Adjusting the biaxial strain in the (001) plane to reach a target mean nearest-neighbour distance in ZrHfN2 (P4/mmm)

At which biaxial strain in the (001) plane does the mean nearest-neighbour distance of ZrHfN2 (P4/mmm) reach 2.242 Å, within 0.001 Å? To answer this I ran calculations with PBEsol in the unnamed plane-wave code. As it stands, we can compute results at 0, +1, +2 and +3 % and at no other settings.

The starting point was 0 %, where the result was 2.263 Å.

With the extreme setting of the first run giving too high a result, every remaining candidate lay on a single side of it. Of these, +1 % was tried next, and the calculation returned 2.258 Å.

The direction was right, though the step was too small. A run further on, at +2 %, gave 2.250 Å.

The last two runs, joined by a straight line, suggest about +3.0 %. At +3 %, the nearest setting available, the result was 2.242 Å.

With this result the target is met within the tolerance, after four runs.